This search uses PBE in VASP to find out at which pressure the minimum optical phonon frequency of Si2GeSn (P3m1) comes to 44.04 cm⁻¹, within 0.70 cm⁻¹. For this, the options are 0, 1, 2 and 4 GPa, with nothing outside that list.

At 0 GPa, the first result is 57.77 cm⁻¹. Run one used an extreme setting, and its value was too high. That leaves settings on one side only, and 1 GPa comes next, giving 54.95 cm⁻¹. Using a straight line through the two latest runs, the estimate is about 4.9 GPa. The nearest setting available is 4 GPa. Result: 44.06 cm⁻¹. Close enough to 44.04 cm⁻¹, so no further runs are needed.